### Finding a wanted formation energy among crystals that contain zinc

One candidate at a time, PBEsol runs in VASP look for a crystal among 12 crystals that contain zinc with a formation energy of -0.488 eV/atom, within 0.060 eV/atom.

Earlier calculations already provide the mean nearest-neighbour distances of the candidates, shown here:

| candidate | structure | mean nearest-neighbour distance (Å) |
|---|---|---|
| MgZnSi2GeO8 | Cm | 1.7173 |
| Zn2AgBiO4 | Pmc2_1 | 2.0507 |
| Zn3CdSn2O8 | Imm2 | 2.0558 |
| ZnGa3 | Cu3Au type | 2.8706 |
| Zn6TeSe3S2 | P3m1 | 2.3974 |
| Na3ZnCl5 | I4/mcm | 2.5321 |
| Zn3Te2Se | P3m1 | 2.5416 |
| Ti3Zn | Pmm2 | 2.7652 |
| ZnWN2 | P6_3/mmc | 2.1314 |
| ZnPt3 | Cu3Au type | 2.7397 |
| Zn3Hg3Te4Se2 | Cm | 2.5797 |
| MgZn3Te4 | P-43m | 2.6558 |

For crystals that contain zinc, earlier results suggest that the formation energy is mostly higher where the mean nearest-neighbour distance is larger, so the choice follows the mean nearest-neighbour distance.

First up is ZnPt3, at -0.318 eV/atom. The result is too high. Next comes Zn3Hg3Te4Se2, whose mean nearest-neighbour distance is smaller (2.5797 Å). It gives -0.289 eV/atom. The result for Zn3Hg3Te4Se2 moved away from the target, against the rule of thumb, so mean nearest-neighbour distance is not all that counts. The search goes on. To come down, the next choice is Na3ZnCl5, whose mean nearest-neighbour distance of 2.5321 Å is smaller. It gives -1.540 eV/atom. Since the result falls short of the target, the next candidate is chosen with a larger mean nearest-neighbour distance. This is Zn3Te2Se, with a mean nearest-neighbour distance of 2.5416 Å, and its calculation yields -0.460 eV/atom. This crystal fits the target, so the search stops here.